Search for the thickness of a film with (001) faces that gives ThS2 (Pnma) a target ionisation energy

The question is at which thickness of a film with (001) faces the ionisation energy of ThS2 (Pnma) reaches 6.74 eV, within 0.05 eV. Calculations with PBEsol in the unnamed plane-wave code answer it. Runs are possible only at the following settings: 4.3, 8.6, 12.8 and 17.1 Å.

The first setting is 12.8 Å. It yields 5.16 eV. The value falls short of the target. One result does not fix the direction. A second run at 8.6 Å yields 6.72 eV. This value is within the tolerance around the target of 6.74 eV. The search is complete after two runs.